A step-by-step screen of crystals of space group R3m for a wanted maximum zone-centre phonon frequency without LO shift

Our question is which of 9 crystals of space group R3m has a maximum zone-centre phonon frequency without LO shift of 432.33 cm⁻¹, allowing a tolerance of 20.00 cm⁻¹. We calculate the maximum zone-centre phonon frequency without LO shift with GFN1-xTB in tblite 0.8.0, one candidate after another. Earlier calculations have already provided the bulk modulus for every candidate, as shown in the table below.

```
candidate   bulk modulus (GPa)
HfSi4C5                    171
CuAgCl2                     49
GaB4P2N3                   191
Si7Ge3                      81
Ge5Sn4Pb                    58
GeSn9                       59
Al3In2AsP4                  67
Ga2In3As4P                  60
SiGe4Sn5                    61
```

To choose among the candidates, we rely on earlier results for crystals of space group R3m. In those, a higher bulk modulus has mostly been accompanied by a higher maximum zone-centre phonon frequency without LO shift.

To get started, we calculate Ga2In3As4P and obtain 361.48 cm⁻¹.

Since the result is too low, the next candidate should have a higher bulk modulus. Al3In2AsP4, at 67 GPa, gives 424.16 cm⁻¹.

This crystal therefore meets the target of 432.33 cm⁻¹ within the tolerance, and the search stops after two runs.